Finding a wanted transverse speed of sound among crystals of two elements

Which of 15 crystals of two elements has a transverse speed of sound of 1.377 km/s, within 0.080 km/s? To answer this, the transverse speed of sound is computed with MACE-MPA-0, using MACE, for one candidate at a time. For all candidates, the mean atomic mass is available in advance, as shown below.

\begin{tabular}{lrr}
\hline
candidate & structure & mean atomic mass (u) \\
\hline
AuPt & P4/mmm & 196 \\
Pt3Si2 & Cmcm & 128 \\
NbW & Cmmm & 138 \\
CoRu & C2/m & 80 \\
Co3Cu & Cu3Au type & 60 \\
FeGe2 & P4/mmm & 67 \\
Ta8Pd & I4/mmm & 173 \\
WMo3 & C2/m & 118 \\
CeB6 & Pm-3m & 29 \\
LiHg & CsCl type & 104 \\
InN & wurtzite & 64 \\
Al3Te4 & Fd-3m & 84 \\
VRu3 & Cu3Au type & 89 \\
CoPt & Pmma & 127 \\
TaCu2 & P6/mmm & 103 \\
\hline
\end{tabular}

Earlier results for crystals of two elements indicate that the mean atomic mass and the transverse speed of sound mostly move in opposite directions. Candidates with a higher mean atomic mass are therefore expected to have a lower transverse speed of sound.

The search begins with CoPt, and the calculation gives 2.400 km/s. The value exceeds the target. The next choice is AuPt, which has a higher mean atomic mass of 196 u, and the calculation gives 1.418 km/s. Since this result is within the tolerance of the target value, the search among the candidates is complete.